The search looks among 11 crystals that contain aluminium for one with a minimum direct gap of 5.65 eV ± 0.20 eV. Candidates are calculated one by one with AM05 in SIESTA. Crystal structures were taken from earlier r2SCAN relaxations. The mean atomic mass of each candidate, known beforehand, is listed here.

\begin{tabular}{lrr}
\hline
candidate & structure & mean atomic mass (u) \\
\hline
Al2O3 & R-3c & 20.4 \\
Al2SiO5 & P-1 & 20.3 \\
LaLuAl2O6 & P2\_1/c & 46.4 \\
Zn3Al2SnO8 & Cm & 35.5 \\
LaLuAl2O6 & P4/mmm & 46.4 \\
GaAlP2 & Pmc2\_1 & 39.7 \\
La2ScAlO6 & P4/mmm & 44.6 \\
LaYAl2O6 & I-42m & 37.8 \\
AlGaB2N4 & R3m & 21.8 \\
Al4GaSb5 & Imm2 & 78.6 \\
Al4GaAsP4 & R3m & 37.6 \\
\hline
\end{tabular}

Within crystals that contain aluminium, earlier results link a higher mean atomic mass to a smaller minimum direct gap in most cases. Candidates are chosen with this in mind. The search begins with Al4GaSb5, which gives 1.14 eV. Since the value is below the target, the next candidate has a lower mean atomic mass: Zn3Al2SnO8 at 35.5 u, giving 1.92 eV. That is too low, so a crystal with a lower mean atomic mass comes next: Al2SiO5, with a mean atomic mass of 20.3 u. It gives 5.78 eV. This crystal meets the target of 5.65 eV, and the search stops here.